Search for a target density of states near the Fermi level among crystals of space group Immm that contain platinum

This record addresses the following question: which of 8 crystals of space group Immm that contain platinum has a density of states near the Fermi level of 2.104 states/eV per atom, within 0.070 states/eV per atom? The density of states near the Fermi level is calculated for one candidate at a time with PBE in GPAW 26.7.0.

For reference, the mean nearest-neighbour distances of the candidates, taken from earlier calculations, are as follows.

<table>
<tr><th>candidate</th><th>mean nearest-neighbour distance (Å)</th></tr>
<tr><td>Co2PtSi6</td><td>2.3502</td></tr>
<tr><td>Pd3Pt2</td><td>2.7814</td></tr>
<tr><td>Pd2Pt</td><td>2.7861</td></tr>
<tr><td>Pt2Ir</td><td>2.7550</td></tr>
<tr><td>Ni2Pt</td><td>2.5760</td></tr>
<tr><td>Pt2Mo</td><td>2.7453</td></tr>
<tr><td>CoPt2Si6</td><td>2.3725</td></tr>
<tr><td>VPt2</td><td>2.7066</td></tr>
</table>

Among crystals of space group Immm that contain platinum, a larger mean nearest-neighbour distance has mostly gone with a higher density of states near the Fermi level in earlier results, and the search uses this as a guide.

Calculated first, VPt2 has a density of states near the Fermi level of 0.719 states/eV per atom. This result is too low. A crystal with a larger mean nearest-neighbour distance is therefore next. This is Pd2Pt, with a mean nearest-neighbour distance of 2.7861 Å. It gives 2.081 states/eV per atom. As the result falls within the tolerance, this crystal is the one the search was for.